Using MACE-MPA-0 in MACE, we calculate the surface energy of candidates from a set of 14 films that contain tin, one at a time, until one lies within 0.030 J/m² of 0.985 J/m².

The table below lists the mean nearest-neighbour distance of each candidate, taken from earlier calculations.

| candidate | crystal structure | film | mean nearest-neighbour distance (Å) |
|---|---|---|---|
| NiCu2Sn(100) | Pmmn | 6.4 Å | 2.59 |
| Sn3Te2Se(010) | C2/m | 19.7 Å | 2.99 |
| CdSnSb2(11-20) | R3m | 7.1 Å | 2.83 |
| SnSiO4(100) | Pmn2_1 | 6.0 Å | 1.78 |
| Cu2PdSn(010) | P2_1/m | 4.4 Å | 2.61 |
| Sr2TiSnO6(100) | I4/m | 8.4 Å | 2.06 |
| Ni3Sn2(100) | Pnma | 10.6 Å | 2.55 |
| CuAuSn(001) | I4/mmm | 13.0 Å | 2.76 |
| ZnCo2Sn(110) | P4/mmm | 8.6 Å | 2.55 |
| ZnSnP2(110) | I-42d | 6.0 Å | 2.41 |
| MgSn(100) | Pmmn | 5.3 Å | 2.98 |
| Cd2SnO4(010) | Pbam | 15.2 Å | 2.14 |
| SnTe(110) | rock salt | 11.3 Å | 3.09 |
| MoSn2(0001) | P6_222 | 7.4 Å | 2.88 |

For films that contain tin, earlier results suggest that the mean nearest-neighbour distance and the surface energy move in opposite directions: a larger mean nearest-neighbour distance mostly means a lower surface energy. The choice of candidate follows this rule. The search begins with Cu2PdSn(010). Its surface energy is 0.791 J/m². To bring the result up, we choose ZnSnP2(110), whose mean nearest-neighbour distance of 2.41 Å is smaller. Its result is 0.672 J/m². The result for ZnSnP2(110) breaks the rule of thumb, a reminder that the mean nearest-neighbour distance is not the only factor. The search continues. We are below the target. The next crystal, Sr2TiSnO6(100), has a smaller mean nearest-neighbour distance (2.06 Å) and gives 1.010 J/m². This is the crystal we were looking for, so the search stops here.